Using PET-MAD-S 1.6 in UPET, I looked for the pressure at which the density of Ge4Te3Se (C2/m) equals 6.874 g/cm³ to within 0.040 g/cm³. The settings available to me were limited to 0, 2, 4 and 8 GPa.

The first calculation, at 0 GPa, comes out at 6.106 g/cm³. So far the value was too low. It is well established that pressure raises the density, so the next setting to try was 4 GPa, and it gave 6.523 g/cm³. Drawing a straight line through the last two results, I expect the target near 7.4 GPa. I ran the closest available setting, 8 GPa, and got 6.866 g/cm³. That is close enough to the target of 6.874 g/cm³, so the search ends after three runs.